The task is to find a strain along [0001] under uniaxial stress for ZrTaC2 (R-3m). At that strain along [0001] under uniaxial stress, the density should be 10.459 g/cm³, within 0.010 g/cm³. Calculations with PBEsol in Quantum ESPRESSO answer this. The settings at which a calculation may be performed are restricted to -2, -1, 0, +1 and +2 %.

The first result is 10.478 g/cm³. It comes from the run at 0 %. So far the result was too high. It is known that stretching a crystal usually lowers its density. That pointed to +1 % as the next setting. The run gave 10.425 g/cm³. The available settings cannot reach 10.459 g/cm³. The target lies between the results of the neighbours 0 % and +1 %. Each result is outside the tolerance. The nearer one belongs to 0 %: 10.478 g/cm³. On a straight line, the target would be reached at about +0.4 %.